We search for the share of Ni replaced by Pt that brings the lattice parameter c of Ni4W (I4/m) to 3.7406 Å within 0.0200 Å, using PET-OMat-S in UPET. Runs are available at 0, 25, 50, 75 and 100 % and at no other setting.

Our first run uses 25 % and returns 3.6515 Å. The first value falls below the target, and a single run leaves the direction open. A run at 75 % gives 3.8411 Å.

A straight line through the two latest points meets the target near 48 %. At 50 %, the closest available setting, we obtain 3.7527 Å. With this the search reaches 3.7406 Å within the tolerance and stops.